# Selecting one of the crystals that contain tantalum by minimum direct gap

I looked among 15 crystals that contain tantalum for a minimum direct gap of 3.48 eV, within 0.09 eV. The minimum direct gap was calculated for one candidate after another, with PBEsol in VASP.

The table below lists the formation energy of each candidate, taken from earlier calculations.

<table>
<tr><th>candidate</th><th>structure</th><th>formation energy (eV/atom)</th></tr>
<tr><td>MgTa2O6</td><td>P4_2/mnm</td><td>-2.9571</td></tr>
<tr><td>NaTaO3</td><td>R-3</td><td>-2.6998</td></tr>
<tr><td>RbLaTa2O7</td><td>P4/mmm</td><td>-3.0229</td></tr>
<tr><td>Lu2TaNbO8</td><td>C2</td><td>-3.2798</td></tr>
<tr><td>K3Ta2NbB2O12</td><td>Amm2</td><td>-2.6874</td></tr>
<tr><td>Ba3Ta2PbO9</td><td>P6_3/mmc</td><td>-2.7965</td></tr>
<tr><td>CaLi2Ta2O7</td><td>I4/mmm</td><td>-2.8584</td></tr>
<tr><td>TaBiO4</td><td>I4_1/a</td><td>-2.2635</td></tr>
<tr><td>Li2TaNbO6</td><td>Fm-3m</td><td>-2.5766</td></tr>
<tr><td>TaAu3Te2Se2</td><td>Cmm2</td><td>-0.2401</td></tr>
<tr><td>Ba2TaGaO6</td><td>P4/mmm</td><td>-2.8006</td></tr>
<tr><td>TaVCdO6</td><td>P-1</td><td>-2.3365</td></tr>
<tr><td>TaTlF8</td><td>Amm2</td><td>-2.5868</td></tr>
<tr><td>Ba2TaAlO6</td><td>Fm-3m</td><td>-3.1171</td></tr>
<tr><td>ScTaSi2O8</td><td>I-4m2</td><td>-3.0627</td></tr>
</table>

For crystals that contain tantalum, earlier results indicate that a higher formation energy mostly goes with a smaller value of minimum direct gap, and I chose the candidates with this in mind.

My first calculation was for Li2TaNbO6. The result is 1.94 eV.

Too low, so I looked for a lower formation energy and took Lu2TaNbO8 (-3.2798 eV/atom). The result is 3.76 eV.

A straight line through the last two results puts the target at a formation energy of about -3.1716 eV/atom. Of the remaining candidates, Ba2TaAlO6 comes closest (-3.1171 eV/atom), and it gives 3.57 eV.

This crystal is the one I was looking for.